The task is to find the shear strain between [001] and [110] at which GaP (zinc blende) has a band gap of 1.095 eV, within 0.020 eV, using PBEsol calculations in FLEUR MaX-R8.1. Before these calculations, the crystal structures had been relaxed with r2SCAN. Here the choice is restricted: a run can be set up at 0, +1.5, +3 and +4.5 %, but nowhere else.

A first calculation is made at 0 %. It returns 1.466 eV. With the first run at a limit of the range and its value too high, the remaining candidates all lie on one side. Trying +3 % next gives 1.268 eV. A straight line through the last two runs reaches the target at about +5.6 %. The nearest available setting is +4.5 %, which gives 1.107 eV. That meets the target within the tolerance, so no further runs are needed.

The table below lists every run described above, in the order in which it was made.

| strain (%) | band gap (eV) |
|---|---|
| 0 | 1.466 |
| 3 | 1.268 |
| 4.5 | 1.107 |